## Screening crystals of two elements by their electronic permittivity

The task is to find, among 13 crystals of two elements, a crystal with an electronic permittivity of 9.053, give or take 0.200. Calculations with PBE, carried out in VASP 6.6.1, are made for one candidate after another. The table below lists, for each candidate, the band gap obtained in earlier calculations.

\begin{tabular}{lr}
\hline
candidate & band gap (eV) \\
\hline
SiC (wurtzite) & 2.303 \\
SiO2 (fluorite) & 1.739 \\
SiO2 (P6\_322) & 5.445 \\
BP (zinc blende) & 1.243 \\
TiO2 (Pbcn) & 2.577 \\
AlCl3 (P321) & 2.526 \\
RbF (rock salt) & 5.507 \\
CsBr (rock salt) & 4.259 \\
CaC2 (I4/mmm) & 1.363 \\
Sc2O3 (P6/mmm) & 1.410 \\
AlN (NiAs type) & 4.734 \\
GeO2 (Pnma) & 2.714 \\
MgS (wurtzite) & 3.385 \\
\hline
\end{tabular}

Earlier results for crystals of two elements show that those with a larger band gap mostly have a lower electronic permittivity. This trend guides the choice of which candidate to try next. We start with SiC, for which the calculation gives 7.078. Since the value lies below the target, we turn to a crystal with a smaller band gap, namely BP with 1.243 eV, and obtain 9.191. Because this result meets the target of 9.053 within the tolerance, this crystal is the one the search was after.